Which of 9 films that contain fluorine has an ionisation energy of 5.2 eV, within 0.3 eV? We calculate the ionisation energy one candidate at a time with HSE06 in the unnamed code. Before these calculations, the crystal structures were relaxed with PBEsol.

From earlier calculations, the band gap of every candidate is already known:

| candidate | crystal structure | film | band gap (eV) |
|---|---|---|---|
| CrF3(10-10) | R-3c | 7.1 Å | 3.244 |
| ZnSnF6(10-10) | R-3 | 6.0 Å | 4.665 |
| Sr10Br2N5F3(001) | – | 13 Å, Br at the surface | 2.110 |
| Ge3F(111) | – | 10 Å, H-capped, F at the surface | 0.939 |
| Sr10H2N5F3(001) | – | 13 Å, H at the surface | 1.935 |
| PbClF(100) | P4/nmm | 8.1 Å | 4.924 |
| Sr10N5Cl2F3(001) | – | 13 Å, Cl at the surface | 2.199 |
| BaNiF6(11-20) | – | 11 Å, F at the surface | 3.691 |
| Sr2NF(001) | – | 13 Å, F at the surface | 1.677 |

Guiding the search is a trend seen earlier in films that contain fluorine, whose members with a larger band gap mostly show a higher ionisation energy.

The first candidate is ZnSnF6(10-10), with an ionisation energy of 10.2 eV. Too high. Moving to a smaller band gap, we try Sr10N5Cl2F3(001) (2.199 eV) and get 3.6 eV. The linear estimate from the last two results is a band gap of about 2.797 eV. CrF3(10-10), with 3.244 eV, is nearest among those left and gives 8.4 eV. Of all the crystals tried in three runs, Sr10N5Cl2F3(001) came closest, at 3.6 eV. The results and the rule guiding the search point to a band gap between 2.199 eV and 3.244 eV for the wanted crystal, yet no untried candidate lies in that window, so the search stops without a match.